We search 11 crystals that contain phosphorus for one with a Debye temperature of 470 K (to within 7 K), calculating candidates one by one with r2SCAN in the unnamed code.

Earlier calculations give the volume per atom of each candidate, listed below.

| candidate | structure | volume per atom (Å³) |
|---|---|---|
| GaAlP2 | P3m1 | 20.426 |
| Al4SbAs2P | P-42m | 23.790 |
| GaInAsP | I2_12_12_1 | 24.101 |
| Ga4SbAs2P | P3m1 | 23.568 |
| GaIn5SbP5 | P3m1 | 26.280 |
| LaP | rock salt | 27.977 |
| NaScZn4P4 | P2/m | 17.733 |
| Al2AsP | P-4m2 | 21.680 |
| W2P3N | Cm | 14.551 |
| TiTaMoP3 | P3m1 | 15.177 |
| AlP | zinc blende | 20.555 |

In earlier results for crystals that contain phosphorus, candidates with a larger volume per atom were mostly those with a lower Debye temperature. This informs which one we try next. We start with GaAlP2, which gives 491 K. The result is above the target. Next is Al2AsP, with a larger volume per atom of 21.680 Å³, giving 471 K. The search ends here, since this crystal is the one that matches 470 K.